Selection of a crystal with a given formation energy from crystals that contain lanthanum

The question is which of 12 crystals that contain lanthanum has a formation energy equal to -2.7526 eV/atom to within 0.1000 eV/atom. Candidates are calculated one after another with PBE, using VASP 6.6.1. Values of mean nearest-neighbour distance for all candidates are available from earlier calculations and are given in the table.

| candidate | structure | mean nearest-neighbour distance (Å) |
|---|---|---|
| La3FeO6 | P3m1 | 2.29 |
| LaBi3 | Cu3Au type | 3.55 |
| LaTiPt2 | Heusler | 2.99 |
| La3InB | Pm-3m | 2.89 |
| LaYNb2O8 | P2 | 1.99 |
| Na2LaLuO4 | I-4m2 | 2.30 |
| La3Mo2N3O4 | Immm | 2.16 |
| SrLiLaZr3O9 | P3m1 | 2.11 |
| LaCoTeO2 | Pmm2 | 2.25 |
| La2Au2GeSn | P3m1 | 2.90 |
| LaY3Al8 | P-4m2 | 2.94 |
| La3C2I | P-3m1 | 2.79 |

The choice is guided by earlier results for crystals that contain lanthanum: in these, the formation energy is mostly higher where the mean nearest-neighbour distance is larger.

Candidate 1: LaBi3. Calculated formation energy: -0.5639 eV/atom.

Above target. Selecting a smaller mean nearest-neighbour distance: La3InB, mean nearest-neighbour distance 2.89 Å, result -0.1802 eV/atom.

For La3InB, the deviation from the target increased, against the expected tendency. This shows that mean nearest-neighbour distance is not the only factor. The search proceeds. Since the value exceeds the target, the search moves to a smaller mean nearest-neighbour distance. LaYNb2O8, at 1.99 Å, gives -3.1889 eV/atom.

Joining the last two results by a straight line gives a mean nearest-neighbour distance of about 2.12 Å for the target. The closest candidate left is SrLiLaZr3O9, at 2.11 Å, which yields -3.1833 eV/atom.

The value is too low. La3FeO6, with its larger mean nearest-neighbour distance of 2.29 Å, is calculated next and yields -2.7263 eV/atom.

The search is complete: the crystal sought has been identified after five runs.